The task in this entry is to find the biaxial strain in the (0001) plane at which the strain normal to the plane of W4Se5S3 (P3m1) comes to 0.36 %, with a tolerance of 0.08 %. I use GFN1-xTB in tblite 0.8.0. Calculations can be done at -3, -1.5, +1.5 and +3 % and at no other settings.

At -3 % the result is 0.82 %. The value so far is too high. Since a crystal that is stretched in a plane usually gets thinner across it, I move to +1.5 %, which gives -0.41 %.

A straight line through the last two runs reaches the target at about -1.3 %. The nearest setting available is -1.5 %, which gives 0.39 %. The result falls inside the tolerance, and I stop the search at this point.